**The mean nearest-neighbour distance of W2Mo2Te5Se3 (Pm) versus the biaxial strain in the (001) plane, and where it meets the target**

Which biaxial strain in the (001) plane brings the mean nearest-neighbour distance of W2Mo2Te5Se3 (Pm) to 2.645 Å, give or take 0.001 Å? The calculations below, done with PBE+D3(BJ) in the unnamed code, settle it. The available runs are at -1.5, -0.75, 0, +0.75 and +1.5 %, and computing at any other setting was not possible.

A first run at 0 % yields 2.647 Å. The value so far is too high. Since stretching a crystal usually moves its atoms apart, the next setting to try is -1.5 %, which gave 2.637 Å. The target lies between the results at -1.5 % and 0 %, so the next run is at -0.75 %, in between. It gives 2.642 Å. No setting hits the target. The target of 2.645 Å lies between the results for -0.75 % and 0 %, two neighbouring settings, but neither is within tolerance. The closest is 0 % at 2.647 Å, and a straight line between the two results reaches the target at about -0.30 %.

If you want to check the numbers, every run is in the table below, in the order of the steps above.

```
strain (%)  mean nearest-neighbour distance (Å)
0                                         2.647
-1.5                                      2.637
-0.75                                     2.642
```